**Searching among crystals that contain potassium for a given formation energy**

Which of 14 crystals that contain potassium has a formation energy of -1.934 eV/atom, within 0.100 eV/atom? The formation energy is calculated with PBEsol in SIESTA 5.4.2, one candidate at a time.

For every candidate, the mean nearest-neighbour distance is already available from previous calculations and is listed below.

\begin{tabular}{lr}
\hline
candidate & mean nearest-neighbour distance (Å) \\
\hline
KS (rock salt) & 3.1733 \\
CsKICl (P4/mmm) & 3.4156 \\
CsKSn2Cl6 (P4/mmm) & 2.9765 \\
RbKAl2F8 (Cmmm) & 1.9833 \\
K4HgP2 (R-3m) & 2.8861 \\
KLaSi4 (Pmmm) & 2.6661 \\
K4ZnAsP (R3m) & 2.8519 \\
KLaZrSnO6 (I-4) & 2.1821 \\
RbKNb2O6 (I4mm) & 2.1107 \\
KNaNb2O6 (Pmm2) & 2.0648 \\
K2CaSiO4 (I-42m) & 1.9771 \\
K2PbClF6 (Fm-3m) & 2.4121 \\
K4CdAs2 (R-3m) & 2.9651 \\
K2PbF4 (I4/mmm) & 2.4022 \\
\hline
\end{tabular}

In earlier results for crystals that contain potassium, mean nearest-neighbour distances and formation energies mostly rise together: a larger mean nearest-neighbour distance, a higher formation energy. The selection follows this trend.

The calculation for K4HgP2, the first candidate, yields -0.444 eV/atom.

Above the target. Next is KLaZrSnO6, whose mean nearest-neighbour distance is smaller at 2.1821 Å, with a result of -2.863 eV/atom.

A straight line through the last two results puts the target at a mean nearest-neighbour distance of about 2.4525 Å. Nearest among the rest is K2PbClF6 (2.4121 Å), which gives -1.962 eV/atom.

This is the crystal that was looked for. Total: three runs.